Here the aim is to adjust the biaxial strain in the (001) plane until the density of Nb4VC2N3 (Cm) comes within 0.01 g/cm³ of 7.58 g/cm³. Each run is a calculation with PET-OMat-S in UPET 0.3.1. It should be kept in mind that runs are possible at -3, -2, -1 and 0 % and at no other settings.

At 0 %, the calculated value is 7.48 g/cm³. The current value is too low. From physics we expect the following: stretching a crystal usually lowers its density. Following this, we continue with -2 % and obtain 7.67 g/cm³. If we draw a straight line through the last two runs, it meets the target at roughly -1.1 %. We therefore take the nearest available setting, -1 %, and obtain 7.58 g/cm³. The value agrees with the target of 7.58 g/cm³ within the tolerance, which concludes the search after three runs.